The aim is to find the biaxial strain in the (001) plane at which the mean nearest-neighbour distance of RuAs2 (Pnnm) reaches 2.4895 Å, within 0.0030 Å. Calculations with SevenNet-l3i5+D3(BJ) in SevenNet 0.13.0 answer this. Runs could be carried out at 0, +1, +2 and +3 % and at no other setting.

At 0 %, the result is 2.4489 Å.
The value obtained so far was too low. It is known that stretching a crystal usually moves its atoms apart. The next run therefore used +2 %, on the side this points to. It gave 2.4907 Å.
With this result, the target of 2.4895 Å is met within the tolerance. The search is complete.
The setting for exactly 2.4895 Å, interpolated between the runs, is about +1.94 %.